### Searching crystals with the cubic perovskite structure for a specified elastic constant C12

Which of 9 crystals with the cubic perovskite structure has an elastic constant C12 of 98 GPa, within 3 GPa, is determined by calculating the elastic constant C12 of one candidate at a time with rev-vdW-DF2 in CP2K 2026.2.

Values of volume per atom for the candidates, as obtained in earlier calculations, are collected below.

| candidate | volume per atom (Å³) |
|---|---|
| SrGeO3 | 11.57 |
| SrTaO3 | 13.09 |
| SrHfO3 | 13.88 |
| CaGeO3 | 10.88 |
| RbCdBr3 | 33.68 |
| SrSnO3 | 14.00 |
| CsCdBr3 | 34.34 |
| SrZrO3 | 14.49 |
| BaGeO3 | 12.77 |

Within crystals with the cubic perovskite structure, earlier results associate a larger volume per atom mostly with a lower elastic constant C12, which guides the choice. The first candidate is SrZrO3, with a calculated elastic constant C12 of 73 GPa. This is below the target, so a crystal with a smaller volume per atom is taken next: CaGeO3, with a volume per atom of 10.88 Å³. It gives 97 GPa. The target of 98 GPa is met by CaGeO3, which gives 97 GPa.